The aim here is to find the pressure that gives La2MoSbSe2 (P-4m2) a mean nearest-neighbour distance of 2.9924 Å within 0.0020 Å. All calculations were done with PET-OMat-S in UPET 0.3.1. Only 0, 1, 2 and 3 GPa can be used as settings.

Starting at 3 GPa, I obtain 2.9587 Å. At this point the result was too low. It is known that pressure usually brings the atoms closer together, so the next run used 2 GPa and gave 2.9694 Å. Drawing a straight line through the two most recent results puts the target at roughly -0.1 GPa. The nearest setting I can use is 0 GPa. It gives 2.9913 Å. This falls within the tolerance, which ends the search after three runs.

The table below lists all runs described above, in the order in which I carried them out.

\begin{tabular}{lr}
\hline
pressure (GPa) & mean nearest-neighbour distance (Å) \\
\hline
3 & 2.9587 \\
2 & 2.9694 \\
0 & 2.9913 \\
\hline
\end{tabular}